For Zr6MnTe2 (P-62m), the task is to find the biaxial strain in the (10-10) plane at which the strain normal to the plane comes to 2.767 %, give or take 0.300 %. The runs were done with PBE in the unnamed plane-wave code. Since the calculations can only be done at -3, -1.5, +1.5 and +3 %, the question really comes down to which of these settings gets closest.

The first run, at −1.5 %, gives 1.399 %. The current result is too low, and a crystal that is stretched in a plane usually gets thinner across it. Putting those two together, the next setting to try was −3 %. It gave 2.895 %. That is close enough to 2.767 %, so no further runs were needed. An interpolation between the runs puts exactly 2.767 % at about −2.87 %.